**Tuning of the volume per atom of YbGdAl2O6 (P-3m1) by pressure**

Sought is the pressure at which YbGdAl2O6 (P-3m1) has a volume per atom of 11.77 Å³, within 0.04 Å³. Calculations with MACE-MPA-0+D3(BJ) in MACE 0.3.16 are used. Runs are restricted to 0, 2.5, 5 and 10 GPa, and no other settings can be used.

Starting at 0 GPa, the result is 11.95 Å³.

It is known that pressure lowers the volume per atom. With the current value too high, 2.5 GPa was therefore chosen next, and 11.74 Å³ was obtained. With this, 11.77 Å³ is matched within the tolerance after two runs, and the search is closed.